Here the question is which of 14 films that contain iodine gives an electron affinity of 2.03 eV. A deviation of 0.09 eV is allowed. The electron affinity is calculated candidate by candidate, using HSE06 in VASP. A separate method was used for the structures. They were relaxed with PBE first.

We start from known values. Earlier calculations give the band gap of all candidates, listed here.

```json
[
  {"candidate": "Cu3I2Br(100)", "crystal structure": "Imm2", "film": "6.3 Å", "band gap (eV)": 2.233},
  {"candidate": "CuI(10-10)", "crystal structure": "wurtzite", "film": "14.9 Å", "band gap (eV)": 2.783},
  {"candidate": "TlI(001)", "crystal structure": "rock salt", "film": "10.7 Å", "band gap (eV)": 3.193},
  {"candidate": "Hg2As3I(001)", "crystal structure": "C2/c", "film": "4.2 Å", "band gap (eV)": 1.975},
  {"candidate": "Li2ICl(11-20)", "crystal structure": "R-3m", "film": "4.0 Å", "band gap (eV)": 5.359},
  {"candidate": "LiI(10-10)", "crystal structure": "wurtzite", "film": "15.8 Å", "band gap (eV)": 5.348},
  {"candidate": "Mg2AsI(11-20)", "crystal structure": "R3m", "film": "4.4 Å", "band gap (eV)": 2.567},
  {"candidate": "Na3I2Cl(11-20)", "crystal structure": "P-3m1", "film": "4.4 Å", "band gap (eV)": 4.625},
  {"candidate": "Sr2H3I(11-20)", "crystal structure": "P-3m1", "film": "10.6 Å", "band gap (eV)": 3.092},
  {"candidate": "Cs2RbTlI4(11-20)", "crystal structure": "–", "film": "11 Å, Tl at the surface", "band gap (eV)": 4.341},
  {"candidate": "Cu2HgI4(101)", "crystal structure": "I-42m", "film": "5.6 Å", "band gap (eV)": 2.351},
  {"candidate": "K2IBr(110)", "crystal structure": "P4/mmm", "film": "14.8 Å", "band gap (eV)": 4.300},
  {"candidate": "Li2HIO(001)", "crystal structure": "Pnma", "film": "6.6 Å", "band gap (eV)": 4.910},
  {"candidate": "CsRbI2(11-20)", "crystal structure": "–", "film": "11 Å, Rb at the surface", "band gap (eV)": 4.363}
]
```

Among films that contain iodine, a larger band gap mostly goes with a smaller electron affinity. Earlier results show this. We use it to pick the next candidate.

The first candidate is Cu3I2Br(100). Its electron affinity comes out at 3.77 eV.

This lies above the target. A larger band gap should help. Na3I2Cl(11-20) is taken next, with a band gap of 4.625 eV. The result is 2.06 eV.

That is close enough to 2.03 eV. So this crystal is the answer. It took two runs.